Problem: find the biaxial strain in the (11-20) plane at which the density of Ru4Si3Ge (R3) reaches 8.726 g/cm³ within 0.020 g/cm³. The density is calculated with PET-MAD-S 1.6+D3(BJ) in UPET. Calculations are available only at the following settings: 0, +1.2, +2.4 and +3.6 %.

The search begins at 0 %, where the value obtained is 8.853 g/cm³. It is known that stretching a crystal usually lowers its density. With the present value too high, the next run uses +1.2 % and gives 8.723 g/cm³. The tolerance is met, and no further runs are needed. The search took two runs.